The question is which of 11 crystals of space group P4mm has a maximum zone-centre phonon frequency without LO shift of 565.32 cm⁻¹, within 30.00 cm⁻¹. The maximum zone-centre phonon frequency without LO shift is calculated for one candidate at a time, with PBEsol in VASP.

We know the mean atomic mass of each candidate in advance. The table shows these values.

| candidate | mean atomic mass (u) |
|---|---|
| HfSnO3 | 69 |
| TiAlCoRh | 59 |
| Cs3TaNb2O9 | 61 |
| ScVMnCo | 52 |
| NbPtIrRu | 145 |
| TiCu2Mo | 68 |
| TiAlPtW | 113 |
| K2TaNbO6 | 45 |
| CsLa2AsC | 100 |
| AlGaIrRu | 97 |
| TaAlCoIr | 115 |

Earlier results for crystals of space group P4mm help here. In them, mean atomic mass and maximum zone-centre phonon frequency without LO shift mostly move in opposite directions. The choice of candidate follows from this. The search begins with TiAlPtW, which gives 333.40 cm⁻¹. Since the result is too low, the next candidate has a lower mean atomic mass. It is HfSnO3, whose mean atomic mass is 69 u. The calculation gives 582.91 cm⁻¹. This crystal meets the target within the tolerance. No further candidates are needed.